This search concerns ZrTi2GeO8 (P2). We want its minimum direct gap to come to 2.651 eV, within 0.006 eV, by choosing the strain along [010] under uniaxial stress. Each setting is calculated with PBE in Quantum ESPRESSO 7.5. The calculations can be done only at -1.5, 0, +1.5 and +3 %.

The first setting tried is 0 %. It yields 2.692 eV. The result is above the target. We do not yet know the direction. A second run at +1.5 % gives 2.650 eV. This result matches 2.651 eV within the tolerance. So the search is complete. The runs can be interpolated. Exactly 2.651 eV then corresponds to about +1.46 %.